For Rh (diamond), we look for the volume per atom at which the pressure comes to 6.6 GPa, within 1.0 GPa. Each run is a calculation with PBEsol in VASP 6.6.1. Calculations are available only at the following settings: 18.477, 19.28, 19.959, 20.041, 20.136, 20.887, 21.69 and 22.494 Å³.

The first run, at 20.041 Å³, gives 0.1 GPa. The value so far is too low. Since a smaller volume means a higher pressure, the next setting should lie on the side this indicates, so we try 19.28 Å³. It gives 6.8 GPa. This lies close enough to the target, and we stop here.